At what biaxial strain in the (0001) plane does Fe3GeS4O (P-6m2) attain a maximum atomic spin moment of 3.295 μB, to within 0.007 μB? Calculations with PBE in GPAW are used to answer this. Within this study, a crystal can be evaluated at -1.2, 0, +1.2 and +2.4 % only.

The first run, at 0 %, gives 3.205 μB. The value is too low. Since one run alone does not indicate the direction, a further calculation is performed at -1.2 %. It yields 3.024 μB. Since the last change led away from the target, +1.2 %, on the other side, is tried next and gives 3.279 μB. The last step brought the value closer but fell short, so the setting is advanced to +2.4 %. The result is 3.313 μB. The settings +1.2 % and +2.4 % are neighbours, and the target of 3.295 μB lies between their results, but neither result is within the tolerance. The closer of the two is +1.2 %, with 3.279 μB. A linear interpolation between them reaches the target at about +1.8 %.